We seek the thickness of a film with (11-20) faces at which the ionisation energy of AlGaPN (P3m1) comes to 5.7 eV, within 0.1 eV. Each run is a calculation with optB86b-vdW in VASP. The calculations start from structures relaxed with another method, r2SCAN. Calculations can be run only at the settings 3.5, 5.2, 7 and 8.7 Å.

The first run, at 5.2 Å, gives 5.5 eV.

The value falls short of the target. To learn the direction, we try 3.5 Å, which gives 5.7 eV.

This meets the target of 5.7 eV within the tolerance. The search stops after two runs.